At which pressure does the band gap of Cs2TeI6 (Fm-3m) come to 2.114 eV, within 0.020 eV? This was determined from GLLB-SC calculations in GPAW. Structural relaxation had been carried out beforehand with r2SCAN. Within this study, runs can be made at 0, 0.5, 1, 1.5 and 2 GPa and at no other setting.

Starting from 0 GPa, we obtain 2.400 eV.
0.5 GPa was tried next, because the first run, made at the end of the range of settings, gave a value that was too high and left candidates on one side only. It gave 2.236 eV.
A straight line through the last two runs reaches the target at about 0.87 GPa. The nearest available setting, 1 GPa, gives 2.108 eV.
Since this result is within the tolerance, no further runs were needed. In total, the search took three runs.

The runs described above are listed below in the order in which they were performed.

<table>
<tr><th>pressure (GPa)</th><th>band gap (eV)</th></tr>
<tr><td>0</td><td>2.400</td></tr>
<tr><td>0.5</td><td>2.236</td></tr>
<tr><td>1</td><td>2.108</td></tr>
</table>